Searching films that contain nitrogen for a chosen ionisation energy

Calculations with r2SCAN in the unnamed plane-wave code are used to find which of 12 films that contain nitrogen has an ionisation energy of 3.61 eV. Candidates are taken one by one, and a deviation of up to 0.10 eV is accepted. For each candidate, the mean nearest-neighbour distance is already known from previous calculations. The table lists these values.

```
candidate        crystal structure    film  mean nearest-neighbour distance (Å)
Si2N2O(010)                 Cmc2_1  11.0 Å                                1.646
SiGeSnN4(010)               P2_1/m   7.9 Å                                1.771
GaAlN2(11-20)                 P3m1   4.8 Å                                1.836
HfMoN2(11-20)                P-6m2   4.5 Å                                2.051
YAl4N5(100)                   C2/m  17.4 Å                                1.972
ZrZnN2(11-20)                 P3m1   4.9 Å                                1.935
InN(11-20)                wurtzite   7.2 Å                                2.100
Lu2Si3N4O3(100)            P-42_1m   3.8 Å                                1.762
Al2GaInN4(100)                 I-4   9.0 Å                                1.871
SiGeN2O(100)                  P2_1  19.1 Å                                1.683
Y2GaInN4(11-20)               R-3m   6.7 Å                                2.101
Al5GaN6(10-10)                P31m  14.1 Å                                1.859
```

The search relies on a trend seen in earlier results for films that contain nitrogen. Those with a larger mean nearest-neighbour distance mostly have a lower ionisation energy.

The first candidate is SiGeN2O(100). Its ionisation energy comes out as 7.00 eV.

Too high. The search moves to a larger mean nearest-neighbour distance and takes Y2GaInN4(11-20) (2.101 Å). Its result is 3.64 eV.

Y2GaInN4(11-20) gives 3.64 eV, which meets the target. The search needed two runs.